## Which strain along [001] under uniaxial stress gives Al5Ga3As8 (Cm) the minimum direct gap we want?

Using r2SCAN in VASP 6.6.1, we search for the strain along [001] under uniaxial stress at which the minimum direct gap of Al5Ga3As8 (Cm) equals 1.369 eV within 0.010 eV. The available runs cover 0, +0.75, +1.5 and +2.25 %, and no other settings.

Our first run is at +1.5 %. The result is 1.392 eV. This value is above the target. With only one point, the direction is not yet clear, so we try 0 % next and get 1.493 eV. The direction was wrong. A run on the other side, at +2.25 %, gives 1.330 eV. None of the available settings works. The results for the neighbouring settings +1.5 % and +2.25 % lie on either side of 1.369 eV, each outside the tolerance. The best we can offer is +1.5 %, at 1.392 eV. A straight line between the two results gives about +1.78 % for the target.

All runs so far are summarised below, listed in the order in which they were made.

```
strain (%)  minimum direct gap (eV)
1.5                           1.392
0                             1.493
2.25                          1.330
```